For SiGe (C2/c), the thickness of a hydrogen-capped film with (001) faces was sought at which the ionisation energy equalled 5.0 eV to within 0.1 eV. All runs used HSE06@PBE in GPAW. Structural relaxation had been done separately, with PBEsol. No runs could be made outside the settings 5.6, 8.3, 11.1 and 13.9 Å.

The search started at 5.6 Å, which gave 5.7 eV. The search started from an end setting, where the value was found to be too high. This left settings on one side only. 11.1 Å followed and yielded 5.2 eV.

The result moved toward the target without reaching it. The search continued to 13.9 Å, which gave 5.0 eV. This satisfied the target value, 5.0 eV, within the tolerance. The search was stopped after three runs.